**Searching over the strain along [001] under uniaxial stress for a target uniaxial stress in TiRuPb2O6 (I4/m)**

We look for the strain along [001] under uniaxial stress that brings the uniaxial stress of TiRuPb2O6 (I4/m) to -1.8 GPa, with a tolerance of 0.3 GPa, using PBEsol calculations in VASP. The runs are restricted to -1.6, -0.8, +0.8 and +1.6 %, and no other settings can be used.

We start at +0.8 %, which gives 1.7 GPa.

The value so far is too high. Since more stretching needs more tensile stress, the next setting should be -0.8 %, which gives -1.8 GPa. This result is close enough to the target, so no further runs are needed.